The task is to find the biaxial strain in the (010) plane at which Ni3PtSi3Ge (Pm) has a density of 8.225 g/cm³, to within 0.007 g/cm³. The calculations use PET-OMat-S in UPET 0.3.1. Keep in mind that runs exist only for -1, 0, +1 and +2 %, so the answer must be one of these settings.

A first calculation at 0 % yields 8.205 g/cm³.

Because stretching a crystal usually lowers its density, a result that is too low tells us which side to search on. The next run uses -1 % and gives 8.242 g/cm³. Here the target falls in a gap. The results for the neighbouring settings -1 % and 0 % lie on either side of 8.225 g/cm³, and neither is within the tolerance. The nearest is -1 %, which gives 8.242 g/cm³. A linear estimate between the two places the target at roughly -0.5 %.